At what strain along [001] under uniaxial stress does the basal-plane product of resistivity and mean free path of RuO2 (rutile) come to 12.17 ×10⁻¹⁶ Ω m², within 0.03 ×10⁻¹⁶ Ω m²? Calculations with PBEsol in Quantum ESPRESSO provide the answer. I could run the calculations only at the following settings: -1, -0.5, 0, +0.5 and +1 %.

At −0.5 %, the first calculation yielded 11.86 ×10⁻¹⁶ Ω m².
The result lay below the target, and with only one run the direction was unclear. A run at 0 % gave 12.15 ×10⁻¹⁶ Ω m².
Since this value lies within the tolerance, no further runs were needed, and the search took two runs in total.